Calculations with the unnamed plane-wave code at the PBE level were carried out candidate by candidate to find which of 12 crystals of three elements has a formation energy of -0.3983 eV/atom within 0.0700 eV/atom. For every candidate, the mean atomic mass was available beforehand and is given below.

| candidate | structure | mean atomic mass (u) |
|---|---|---|
| AsPO5 | Cc | 26.56 |
| Sn3PbTe4 | Pm-3m | 134.22 |
| FeNi6Os | C2/m | 74.78 |
| YTiO3 | Pnma | 36.95 |
| ZrTiS4 | P2_12_12 | 44.56 |
| TaGaGe2 | P6_3mc | 98.98 |
| NaPd4Sb2 | R-3m | 98.88 |
| Si4Ge3Sn | Pm-3m | 56.12 |
| Nb2CuPt | P4/mmm | 111.11 |
| SrGeSe3 | R32 | 79.43 |
| ZrTi3Si4 | Cmc2_1 | 43.40 |
| K2Sn2O3 | R-3m | 51.94 |

For crystals of three elements, earlier results indicate that the formation energy is mostly higher where the mean atomic mass is higher. We use this to guide the choice.

A first calculation for K2Sn2O3 gives -1.4291 eV/atom. The value lies below the target, and the next candidate, SrGeSe3, has a higher mean atomic mass of 79.43 u. It yields -0.6724 eV/atom. On a linear estimate, the target should be met at a mean atomic mass near 89.39 u. NaPd4Sb2, with a mean atomic mass of 98.88 u, is the nearest of the remaining crystals and gives -0.3866 eV/atom. This crystal is therefore the one that was looked for, and the search ends after three runs.